**Identifying, among crystals that contain magnesium, a crystal of given formation energy**

This search looks for a crystal with a formation energy of -2.496 eV/atom, within 0.100 eV/atom, among 12 crystals that contain magnesium. Each candidate is calculated separately with r2SCAN as implemented in VASP.

The table below gives the known mean atomic mass of every candidate.

| candidate | structure | mean atomic mass (u) |
|---|---|---|
| MgZnO2 | P-3m1 | 30.42 |
| MgPbSe2 | I4/mcm | 97.36 |
| MgCd3O4 | Amm2 | 53.19 |
| Mg3Cu3Sb4 | P-43m | 75.06 |
| MgZnAl4O8 | F-43m | 23.26 |
| MgSc2N2F2 | F-43m | 25.75 |
| Mg2InCuSe4 | P1 | 67.86 |
| MgAg | Cmcm | 66.09 |
| MgZnCdO3 | P2_1/m | 41.68 |
| MgTi2O5 | Cmcm | 25.00 |
| MgPt | CsCl type | 109.69 |
| MgZn3SeS3 | Pm | 49.45 |

For crystals that contain magnesium, earlier results indicate that the formation energy is mostly higher where the mean atomic mass is higher. This trend is used to select the next candidate.

The first calculation, for MgZnCdO3, gives -1.894 eV/atom. With the value too high, the next choice is MgSc2N2F2, whose mean atomic mass of 25.75 u is lower. The calculation gives -2.492 eV/atom. This lies within the tolerance, which identifies this crystal as the one sought.